# Setting the film height of PtSnSe2S2 (single layer) by varying the biaxial strain in its plane

The question is which biaxial strain in its plane gives PtSnSe2S2 (single layer) a film height of 3.015 Å, with a tolerance of 0.008 Å. MACE-MPA-0+D3(BJ) calculations in MACE 0.3.16 settle it. The choice is limited to 0, +1.5, +3 and +4.5 %, since calculations are possible at these settings and at no others.

Starting at 0 %, the result is 3.128 Å. The opening run, at the extreme setting, gave a value above the target. That leaves settings on a single side, and +3 % came next, with a result of 3.016 Å. This is within the tolerance. The search is complete after two runs.